At which biaxial strain in the (100) plane does the density of In3SbAsP (Imm2) reach 5.085 g/cm³, within 0.010 g/cm³? Calculations with PBE in VASP 6.6.1 answer this. The calculations are limited to -0.75, 0, +0.75 and +1.5 %.

First result: 5.160 g/cm³, at 0 %. With the value too high and given that stretching a crystal usually lowers its density, the search continues at +1.5 %: 5.056 g/cm³. A straight line through the last two runs reaches the target near +1.08 %. The nearest available setting, +0.75 %, gives 5.109 g/cm³. No setting meets the target. +0.75 % and +1.5 % are neighbouring settings whose results bracket 5.085 g/cm³, but neither is within tolerance. The closest is +0.75 %, with 5.109 g/cm³, and a straight line between the two reaches the target at about +1.09 %.